The question was which of 13 films with (001) faces that contain oxygen had an electron affinity of 3.92 eV, within 0.20 eV. We calculated the electron affinity one candidate at a time, with r2SCAN+rVV10 in VASP. The geometries came from an earlier relaxation with PBEsol. Earlier calculations gave the band gap of each candidate. The table lists them.

<table>
<tr><th>candidate</th><th>crystal structure</th><th>film</th><th>band gap (eV)</th></tr>
<tr><td>MgZnO2(001)</td><td>I4_1/amd</td><td>10.6 Å</td><td>1.939</td></tr>
<tr><td>BaLaScHfO6(001)</td><td>–</td><td>9 Å, Sc at the surface</td><td>4.093</td></tr>
<tr><td>NaLaO2(001)</td><td>I4_1/amd</td><td>14.2 Å</td><td>2.446</td></tr>
<tr><td>LuNbO4(001)</td><td>P2/c</td><td>7.8 Å</td><td>3.865</td></tr>
<tr><td>Zr3Hf3Se4O8(001)</td><td>–</td><td>8 Å, Se at the surface</td><td>1.893</td></tr>
<tr><td>TiGe2O6(001)</td><td>C2</td><td>5.8 Å</td><td>2.992</td></tr>
<tr><td>PbGeO3(001)</td><td>C2/m</td><td>20.1 Å</td><td>1.499</td></tr>
<tr><td>RbSO2F(001)</td><td>P2_1/m</td><td>20.4 Å</td><td>4.442</td></tr>
<tr><td>TiO2(001)</td><td>I4_1/amd</td><td>12.0 Å</td><td>1.738</td></tr>
<tr><td>BaLaHfBiO6(001)</td><td>–</td><td>9 Å, Bi at the surface</td><td>3.162</td></tr>
<tr><td>BaLa2HfO6(001)</td><td>–</td><td>9 Å, La at the surface</td><td>3.355</td></tr>
<tr><td>HfO2(001)</td><td>P2_1/c</td><td>10.3 Å</td><td>4.231</td></tr>
<tr><td>Bi2O3(001)</td><td>P-42_1c</td><td>5.5 Å</td><td>2.803</td></tr>
</table>

Earlier results for films with (001) faces that contain oxygen showed a pattern. Those with a larger band gap mostly had a smaller electron affinity. This guided the choice.

A first calculation on BaLa2HfO6(001) gave an electron affinity of 0.78 eV. This was too low. We picked PbGeO3(001), with a smaller band gap of 1.499 eV. The result was 4.04 eV. The crystal matched the target. We stopped here.